The question here is at which pressure the volume per atom of Ni2Cu3AgSn2 (R3m) reaches 14.36 Å³, within 0.05 Å³. We answer it with calculations using PET-OMat-S in UPET. Results can be looked up for the settings 0, 2.5, 5 and 10 GPa, but not for any intermediate setting.

At 5 GPa, the first run gives 14.12 Å³. Given that the value is too low and that pressure lowers the volume per atom, the appropriate next setting is 0 GPa. It yields 14.67 Å³.

A linear estimate from the last two runs puts the target near 2.8 GPa. We use the closest available setting, 2.5 GPa, and get 14.38 Å³. With this result the target of 14.36 Å³ is met, and the search ends.